# Finding a crystal with a chosen minimum direct gap among crystals that contain aluminium

The target is a minimum direct gap of 2.906 eV, within 0.100 eV, among 14 crystals that contain aluminium. Calculations with rSCAN in GPAW 26.7.0 were done for one candidate at a time.

Values of the mean nearest-neighbour distance from earlier calculations are available for all the candidates and are listed in the table.

<table>
<tr><th>candidate</th><th>structure</th><th>mean nearest-neighbour distance (Å)</th></tr>
<tr><td>AlGa2As2P</td><td>I-4m2</td><td>2.42</td></tr>
<tr><td>Al3As2P</td><td>Cmc2_1</td><td>2.40</td></tr>
<tr><td>AlGa2N3</td><td>I-4m2</td><td>1.93</td></tr>
<tr><td>ScAlCu2O4</td><td>P-3m1</td><td>1.89</td></tr>
<tr><td>Al2GaInN4</td><td>P3m1</td><td>1.93</td></tr>
<tr><td>AlB2As3</td><td>I-4m2</td><td>2.17</td></tr>
<tr><td>SrTiAl2O6</td><td>R32</td><td>1.91</td></tr>
<tr><td>YAlN2</td><td>P3m1</td><td>1.98</td></tr>
<tr><td>Al2CS</td><td>P3m1</td><td>2.03</td></tr>
<tr><td>Al2AsP</td><td>R3m</td><td>2.39</td></tr>
<tr><td>SrAl2B2O7</td><td>R32</td><td>1.55</td></tr>
<tr><td>AlN</td><td>wurtzite</td><td>1.89</td></tr>
<tr><td>YAlP2</td><td>P3m1</td><td>2.45</td></tr>
<tr><td>AlGa3P4</td><td>P3m1</td><td>2.37</td></tr>
</table>

The choice of candidates was guided by earlier results for crystals that contain aluminium, in which a larger mean nearest-neighbour distance is mostly accompanied by a smaller minimum direct gap.

I began with AlGa3P4, which gives 1.886 eV.

Since the result is too low, I moved to AlB2As3, whose mean nearest-neighbour distance is smaller at 2.17 Å, and this gives 0.938 eV.

Contrary to the rule of thumb, AlB2As3 is further from the target, so other factors besides the mean nearest-neighbour distance must play a part. The search continues. Since the result is too low, I moved to SrAl2B2O7, whose mean nearest-neighbour distance is smaller at 1.55 Å, and this gives 5.281 eV.

As this is too high, a crystal with a larger mean nearest-neighbour distance was needed, and YAlN2, at 1.98 Å, gives 2.954 eV.

As this falls within the tolerance, this crystal is the one sought, and no further crystals were examined.